**The strain along [100] under uniaxial stress required for a chosen volume per atom in Sn2SeS (P4/mmm)**

At which strain along [100] under uniaxial stress does the volume per atom of Sn2SeS (P4/mmm) come to 26.371 Å³, to within 0.010 Å³? We answer this question with SevenNet-0 calculations in SevenNet. The search is restricted to the settings at which runs can be performed, namely -1.6, -0.8, 0, +0.8 and +1.6 %.

At +1.6 %, the initial run gives 26.515 Å³. As the value found so far is too high and stretching a crystal usually gives it more volume, the search continues with 0 %. The result at this setting is 26.423 Å³. From a linear estimate based on the last two runs, the target should be reached at about -0.90 %. The run at -0.8 %, the nearest possible setting, gives 26.371 Å³. This agrees with the target within the tolerance, and the search concludes.